Here we're looking for the biaxial strain in the (0001) plane that gives RbYS2 (R-3m) a mean nearest-neighbour distance of 2.8943 Å, within 0.0010 Å. The calculations are done with PBEsol in VASP 6.6.1. Keep in mind that the choices are -0.8, 0, +0.8 and +1.6 %. We can't do a run at any other setting.

At 0 %, the result is 2.8769 Å. So far the result is too low. The physics helps here: stretching a crystal usually moves its atoms apart. Following that, we pick +1.6 %, which comes out at 2.8945 Å.

This is close enough to 2.8943 Å, within the tolerance, so the search is done after two runs. Between the runs, exactly 2.8943 Å would fall at approximately +1.582 %, by interpolation.